### Which pressure brings the volume per atom of Zr2HfTiSi4 (Pmm2) to a set value?

For Zr2HfTiSi4 (Pmm2), find the pressure that gives a volume per atom of 15.964 Å³, to within 0.070 Å³. You compute each setting with LDA in VASP. For this task, you pick your runs from 0, 4, 8 and 12 GPa and from nothing else.

You start at 12 GPa and obtain 15.007 Å³. So far the result is too low. We know that pressure lowers the volume per atom. This tells us which side to search, and the next run uses 4 GPa, which gives 15.979 Å³.

This lies within the tolerance, so the search stops. If you interpolate between the runs, you get about 4.12 GPa for exactly 15.964 Å³.